I search for the share of Ti replaced by Ge at which the volume per atom of TiO2 (Fd-3m) comes to 23.67 Å³, accepting a deviation of 0.20 Å³. Each run is an r2SCAN calculation in the unnamed plane-wave code. Only the following settings can be computed: 0, 25, 50, 75 and 100 %.

The first run, at 50 %, gives 22.54 Å³. Since the result is too low and a single run shows no direction, I add a run at 75 %. It yields 21.59 Å³.

A straight line through the last two runs reaches the target at about 20 %. The nearest available setting is 25 %, which gives 23.36 Å³. The direction was right, the step too small, so I try 0 % further on, which gives 24.22 Å³. No setting meets the tolerance. 0 % and 25 % are neighbours and bracket the target of 23.67 Å³, yet both miss it. I take 25 % as the closest, with 23.36 Å³, and note that linear interpolation puts the target at about 16 %.